Selecting among crystals that contain rhenium by formation energy

The task is to find which of 9 crystals that contain rhenium has a formation energy of -1.1713 eV/atom, within 0.0500 eV/atom. The formation energy is computed with PBEsol in VASP, one candidate at a time.

Earlier calculations give the following values of mean nearest-neighbour distance for the candidates:

```
candidate         mean nearest-neighbour distance (Å)
Re3Mo (Pmm2)                                     2.75
ReSnTe2S2 (Imm2)                                 2.52
Re3S3N2 (P-62m)                                  2.24
TaNbRe2 (C2/m)                                   2.73
ReW3O12 (Cm)                                     1.84
ReMo2 (Fmmm)                                     2.69
Re2N3F3 (C2)                                     1.86
ZnAlRe2Mo2 (Cm)                                  2.62
RePbO3 (P6_3mc)                                  2.06
```

Among crystals that contain rhenium, a larger mean nearest-neighbour distance has mostly gone with a higher formation energy in earlier results, and this guides which candidate to try next.

Run 1: ReSnTe2S2, giving -0.2468 eV/atom.

Too high. We move to a crystal with a smaller mean nearest-neighbour distance, namely RePbO3 (2.06 Å), which gives -1.1411 eV/atom.

That result is within the tolerance, so this crystal is the one sought.